## A search among films with (11-20) faces for a chosen ionisation energy

In this section, 8 films with (11-20) faces were searched for one with an ionisation energy of 5.23 eV to within 0.04 eV. The runs were made one after another with PBEsol in VASP 6.6.1.

Previous calculations supplied the band gap of all candidates, which are set out in the following table.

```
candidate         crystal structure    film  band gap (eV)
GaInAsN(11-20)                 P3m1   7.5 Å           0.58
AlGa4P2N3(11-20)                R3m   3.4 Å           2.33
Sn5Se4S(11-20)                 R-3m   8.4 Å           0.67
CsKBr2(11-20)                 P-3m1   7.1 Å           3.88
Zn2SeS(11-20)                  P3m1   3.9 Å           2.96
MgCdSeS(11-20)                  R3m   4.2 Å           2.63
CdTe(11-20)                wurtzite  11.5 Å           1.49
AlGaAsN(11-20)                 P3m1   3.5 Å           2.18
```

In choosing among the candidates, use was made of earlier results for films with (11-20) faces: those with a larger band gap had mostly shown a higher ionisation energy.

A first calculation, for AlGa4P2N3(11-20), gave an ionisation energy of 5.76 eV.

The result exceeded the target, and a candidate with a smaller band gap was chosen, CdTe(11-20) at 1.49 eV. This gave 5.36 eV.

This was too high, so a crystal with a smaller band gap was taken next: Sn5Se4S(11-20), whose band gap was 0.67 eV. It gave 4.55 eV.

The search concluded after three runs without identifying the crystal. The interval from 0.67 eV to 1.49 eV was where its band gap should have fallen, as judged from the results and the rule that had directed the search. None of the untried candidates had a value in that range. The closest value recorded was 5.36 eV, belonging to CdTe(11-20).